The aim is to find the strain along [111] under uniaxial stress at which MnCoRhGe (F-43m) has a transverse strain of 0.3 %, within 0.1 %. Each run is a PET-OMat-S calculation in UPET. Only the settings -2, -1, +1 and +2 % are available for runs.

At +1 %, the result is -0.3 %.
Value too low. The correction follows from the fact that a crystal that is stretched in one direction usually shrinks across it, so -2 % is run next and gives 0.6 %.
The last two results, joined by a straight line, reach the target at about -1.0 %. At -1 %, the nearest available setting, the result is 0.3 %.
This is within the tolerance, and the search ends after three runs.

All runs from the text above, in order of execution, are collected in the table below.

| strain (%) | transverse strain (%) |
|---|---|
| 1 | -0.3 |
| -2 | 0.6 |
| -1 | 0.3 |